**Screening crystals of the NiAs type for a target formation energy**

We have 12 crystals of the NiAs type and want the one whose formation energy is −0.276 eV/atom, give or take 0.060 eV/atom. Each candidate is calculated separately with AM05 in SIESTA 5.4.2.

Earlier calculations give the following volumes per atom for the candidates:

```
candidate  volume per atom (Å³)
CoSb                     16.364
AlN                       8.523
CdSe                     22.947
NbN                      10.649
AlSb                     23.206
CoAs                     13.361
InSn                     28.706
NbTe                     23.108
SiGe                     17.757
TiTe                     20.853
CoBi                     18.302
CoP                      11.567
```

Looking at earlier results for crystals of the NiAs type, the ones with a larger volume per atom mostly show a higher formation energy, so the volume per atom serves as a guide in the choice.

1. Starting with SiGe, the result is 0.276 eV/atom.
2. That is too high, so the next candidate should have a smaller volume per atom: CoP, with 11.567 Å³. It gives −0.600 eV/atom.
3. A linear estimate from the last two results suggests a volume per atom of about 13.856 Å³. Among those left, CoAs is closest with 13.361 Å³. Its result is −0.243 eV/atom.

So this crystal is the one, found after three runs.